**Screening crystals of space group P4/mmm for a specified refractive index**

Among 8 crystals of space group P4/mmm, we seek a refractive index of 1.644, allowing a deviation of 0.010. Calculations with PBE in Quantum ESPRESSO 7.5 proceed one candidate at a time. Previous calculations provide the minimum direct gap of all candidates, and the following table summarizes them.

```
candidate  minimum direct gap (eV)
CaMgF4                         6.3
K2PtCl4                        1.8
CsRbH2                         2.2
Rb2BrCl                        4.2
Cs2IBr                         3.8
TaAlPb2O6                      1.6
LiMg6GaO8                      2.9
BaCdF4                         3.9
```

The choice of the next candidate follows a trend seen in earlier results for crystals of space group P4/mmm: a larger minimum direct gap mostly comes with a lower refractive index.

For TaAlPb2O6, our first candidate, the calculation yields 2.559. Too high a value calls for a larger minimum direct gap. With 6.3 eV, CaMgF4 fits, and its calculation yields 1.492. Too low a value calls for a smaller minimum direct gap. With 4.2 eV, Rb2BrCl fits, and its calculation yields 1.644. Here the result agrees with the target of 1.644, which identifies this crystal as the one sought.